The question addressed was which of 15 crystals that contain magnesium attains a minimum direct gap of 6.2 eV, within 0.2 eV. The minimum direct gap was calculated successively for single candidates, using HSE06@PBE with GPAW. All structures had been relaxed previously, using PBE.

Known values of the mean atomic mass for the candidates are listed as follows.

```
candidate,mean atomic mass (u)
MgZnSe2 (R3m),62
MgCdSn3Se5 (Cm),89
MgO (P4_2/mnm),20
MgZn5O6 (P3m1),37
Rb3NaMg4F12 (Im-3m),30
CsRbMg2I6 (P-6m2),103
MgO2 (Pa-3),19
SrLi2MgP2O8 (P-3),23
MgSiP2 (I-42d),29
YMgGaO4 (I4mm),35
Mg3Te2Se (P3m1),68
MgZn2CdS4 (Pm),49
MgZn3Cd2O6 (P3m1),45
Y2MgZrO6 (P2_1/c),39
Mg3Zn4CdSe8 (Pm),67
```

For crystals that contain magnesium, it was found earlier that the minimum direct gap is mostly smaller where the mean atomic mass is higher. This trend is used in selecting candidates.

The first candidate was Mg3Te2Se, for which a minimum direct gap of 2.6 eV was obtained.

The value falls short of the target. Accordingly, MgSiP2, whose mean atomic mass is lower at 29 u, was calculated next and yielded 2.0 eV.

The result for MgSiP2 moved away from the target, contrary to the rule of thumb. The mean atomic mass is therefore not the only factor, and the search was continued. Since the last result was too low, a candidate with a lower mean atomic mass was taken. For MgO2 (19 u), 6.2 eV was obtained.

This crystal meets the tolerance and is recorded as the result of the search, which required three runs.